**Finding the share of Se replaced by S that gives Ga2Se5 (C2/m) a chosen maximum zone-centre vibration frequency**

This section follows a search for the share of Se replaced by S at which the maximum zone-centre vibration frequency of Ga2Se5 (C2/m) equals 322 cm⁻¹ within 5 cm⁻¹, using rVV10 in the unnamed plane-wave code. Runs exist for 0, 40, 60, 80 and 100 % and for no other settings, so the question has to be answered on this grid.

At 80 %, the starting point, the result is 385 cm⁻¹. Too high, then. To learn which way to go, a second run is made at 60 %, and it gives 333 cm⁻¹.

The direction is right, but the target has not been reached. The next run, at 0 %, yields 283 cm⁻¹. A linear estimate based on the last two runs places the target at roughly 47 %. At 40 %, the closest setting we can use, the result is 320 cm⁻¹. With this value inside the tolerance, the search is complete after four runs.